## Screening crystals that contain scandium for a specified density of states near the Fermi level

This experiment searches 13 crystals that contain scandium for a density of states near the Fermi level of 1.2 states/eV per atom, with a tolerance of 0.1 states/eV per atom. The density of states near the Fermi level of each candidate is obtained separately with r2SCAN in VASP 6.6.1.

The table below lists the mean nearest-neighbour distance of each candidate, taken from earlier calculations.

| candidate | mean nearest-neighbour distance (Å) |
|---|---|
| ScGa3 (Cu3Au type) | 2.8838 |
| ScAu2 (I4/mmm) | 2.8697 |
| ScGa3C3 (P-6m2) | 2.0225 |
| ScAgSn (half-Heusler) | 2.8084 |
| ScIr2 (cubic Laves) | 2.7565 |
| ScCd (CsCl type) | 3.0542 |
| YScAl2As4 (I4/mmm) | 2.7329 |
| LiScSn (half-Heusler) | 2.7367 |
| ScAlSiO (R-3m) | 2.1121 |
| Sc3AlC (Pm-3m) | 2.4415 |
| ScNbB4 (P6/mmm) | 2.0185 |
| ScVPb2O6 (P4/mmm) | 2.0871 |
| Sc2AuSn (F-43m) | 3.0148 |

For crystals that contain scandium, previous results show that the density of states near the Fermi level is mostly higher where the mean nearest-neighbour distance is larger. The next candidate is chosen with this in mind.

Sc2AuSn is calculated first, giving a density of states near the Fermi level of 1.8 states/eV per atom. The result exceeds the target. The next candidate therefore has a smaller mean nearest-neighbour distance: Sc3AlC (2.4415 Å), which gives 0.1 states/eV per atom. Joining the two latest results by a straight line places the target near a mean nearest-neighbour distance of 2.8125 Å. ScAgSn, with 2.8084 Å, is the nearest remaining candidate and yields 0.1 states/eV per atom. Too low. Moving to a larger mean nearest-neighbour distance, the search takes ScGa3, whose mean nearest-neighbour distance is 2.8838 Å, and obtains 0.4 states/eV per atom. Search concluded without a match. On the results so far and the selection rule, the sought crystal should have a mean nearest-neighbour distance between 2.8838 Å and 3.0148 Å, yet none of the remaining candidates falls within that interval. The closest value obtained was that of Sc2AuSn, at 1.8 states/eV per atom.